### Search among crystals that contain scandium for a set mean nearest-neighbour distance

There are 12 crystals that contain scandium. We need one with a mean nearest-neighbour distance of 2.99 Å within 0.04 Å. Each candidate is run separately with r2SCAN in GPAW 26.7.0.

The search starts from the known mean atomic mass of each crystal, listed here.

| candidate | structure | mean atomic mass (u) |
|---|---|---|
| MgSc2S4 | spinel | 34.64 |
| ScAuGe | P6_3mc | 104.85 |
| CuScO2 | P-6m2 | 35.12 |
| ScBr2 | fluorite | 68.25 |
| Sc3C2I | P-3m1 | 47.63 |
| YScAl2N4 | Pmmm | 30.48 |
| ScAl2InN4 | P4mm | 33.72 |
| Sc2CuSn | F-43m | 68.04 |
| ScZn3B | Pm-3m | 50.38 |
| ScAg | CsCl type | 76.41 |
| ScRu | CsCl type | 73.01 |
| ScAlN2 | P4/nmm | 24.99 |

Earlier results for crystals that contain scandium show that a higher mean atomic mass mostly goes with a larger mean nearest-neighbour distance. This guides the choice.

ScAlN2 is calculated first and gives 2.01 Å. The result is below target. We move to a higher mean atomic mass and pick ScAg (76.41 u). Result: 2.96 Å. This is the crystal that was looked for. The search ends after two runs.